At which pressure does the volume per atom of Si5Ge2 (Cm) come to 20.114 Å³, within 0.030 Å³? We answer this with calculations using Tersoff in LAMMPS 22 Jul 2025. The setup permits runs at 0, 1, 2 and 3 GPa. No intermediate or further settings enter the calculation.

The first run, at 0 GPa, gives 20.733 Å³. The current value is too high. Since pressure lowers the volume per atom, the search moves to 1 GPa, which gives 20.511 Å³. The last two runs define a line that meets the target at roughly 2.8 GPa. We take the nearest setting, 3 GPa, and get 20.102 Å³. The value falls within the tolerance. We stop the search.